### SiO2 (C2/c): setting band gap by biaxial strain in the (001) plane

Goal: find the biaxial strain in the (001) plane at which the band gap of SiO2 (C2/c) reaches 6.45 eV, within 0.01 eV. Calculations with r2SCAN+D3(BJ) in VASP. All structures were relaxed with r2SCAN before these calculations. We can compute at 0, +0.75, +1.5 and +2.25 %, and at no setting in between.

First run at +1.5 % gives 6.37 eV.

Result too low, direction unknown. At +0.75 %: 6.45 eV.

The target is met within tolerance after two runs. No further runs.